### On the number of layers at which SnSe2 (CdI2 type) attains a set band gap

Sought: the number of layers at which the band gap of SnSe2 (CdI2 type) reaches 0.718 eV, within 0.020 eV. This is answered by calculations with LDA in CP2K. Calculations are possible at 1, 2, 3 and 4 layers and at no other setting.

The first run is made at 3 layers. Result: 0.553 eV. This is too low. With one run, the direction is not yet known, so a second run is made at 2 layers, giving 0.629 eV. The last change moved toward the target without reaching it. At 1 layer, further along, 0.720 eV is obtained. This result lies within the tolerance, so no further runs are needed. Total: three runs.

The runs are collected in the following table, in the order in which they were carried out.

```
layers  band gap (eV)
3               0.553
2               0.629
1               0.720
```